This section determines the biaxial strain in the (11-20) plane at which BaCd2P2 (P-3m1) has an in-plane stress of −2.0 GPa, within 0.4 GPa, using PBEsol in CP2K 2026.2. For this search, the permitted settings are -3, -1.5, +1.5 and +3 % and no others.

Starting at −3 %, the calculation yields −3.9 GPa. So far the value is too low. Since more stretching needs more tensile stress, the next setting lies on the side that corrects this, and −1.5 % gives −1.9 GPa.

The target of −2.0 GPa is met within the tolerance, and no further runs are needed. By interpolation, the value of exactly −2.0 GPa corresponds to about −1.58 %.